At what strain along [100] under uniaxial stress is the effective hole mass of WMo3O12 (Pm) equal to 1.79 mₑ, within 0.01 mₑ? We answer with rev-vdW-DF2 runs in VASP 6.6.1. The search is restricted to -2.4, -1.2, 0, +1.2 and +2.4 %, since no other settings can be run.

The first run, at 0 %, gives 1.76 mₑ. This is too low, and one run cannot show which way to go, so a second run is made at -2.4 %. It gives 1.71 mₑ.

A linear estimate gives about +1.4 %. The nearest setting that can be run is +1.2 %. It gives 1.79 mₑ. This meets the target: at +1.2 % the value is 1.79 mₑ, after three runs.